## Screening crystals of four elements for a target Young's modulus

Using MACE 0.3.16 and MACE-MPA-0, the Young's modulus of 14 crystals of four elements is calculated candidate by candidate until one reaches 200 GPa within 10 GPa. Before starting, we collect the volume per atom of each candidate from earlier calculations in a table.

```
candidate,structure,volume per atom (Å³)
Sc2Al2InN5,R-3m,10.648
KLaHf2O6,Fm-3m,14.018
HfTa2NiO8,P2,11.807
InNiCuAg,P4/mmm,15.320
Cd2Pb3SeS4,R3m,24.961
Cd2Ag3BiO6,C2/m,16.650
MnFe2CoB2,Fmm2,8.790
HfTiZnPd,P4mm,17.116
AlGaIn6N8,P3m1,14.716
Hf3Ti3Al2Ni,Amm2,17.870
AlIn5As2P4,P3m1,26.527
Hf3TiC3N,R3m,11.852
Ba2ZrRuO6,P4/mmm,14.492
Sc2BiBrO4,P4/mmm,18.610
```

For crystals of four elements, a larger volume per atom mostly goes with a lower Young's modulus, as earlier results show. We use this to choose.

1. To start, we take Hf3Ti3Al2Ni, which gives 143 GPa.
2. To bring the value up, the next candidate has a smaller volume per atom: InNiCuAg (15.320 Å³). It returns 79 GPa.
3. For InNiCuAg, the outcome runs against the tendency, so volume per atom does not account for everything. The search goes on. To bring the value up, the next candidate has a smaller volume per atom: Sc2Al2InN5 (10.648 Å³). It returns 283 GPa.
4. Drawing a straight line through the last two points suggests a volume per atom of roughly 12.549 Å³. We take Hf3TiC3N, with 11.852 Å³, and obtain 459 GPa.
5. Against the rule of thumb, the result for Hf3TiC3N moved away from the target, so volume per atom is not all that counts. The search continues. To bring the result down, the search picks a crystal with a larger volume per atom: AlGaIn6N8 (14.716 Å³). It gives 158 GPa.
6. A straight line through the last two results puts the target at a volume per atom of about 14.316 Å³. Of the remaining candidates, Ba2ZrRuO6 (14.492 Å³) comes nearest and gives 200 GPa.

This is the crystal we were looking for, so the search ends.